## Choosing the biaxial strain in the (001) plane at which Ga6As5P (Cm) attains a required band gap

We want the biaxial strain in the (001) plane at which Ga6As5P (Cm) has a band gap of 0.426 eV, within 0.007 eV. To find it, runs are made with PBE in VASP 6.6.1. The choice of settings is limited to -2.25, -1.5, -0.75 and 0 %, and no further values can be calculated.

The search starts at 0 %. The result there is 0.369 eV. With the first run already at an end of the range and its value too low, there was just one direction left to go. Moving that way to -0.75 % gave 0.429 eV. This is within the tolerance of the target, and the search is complete.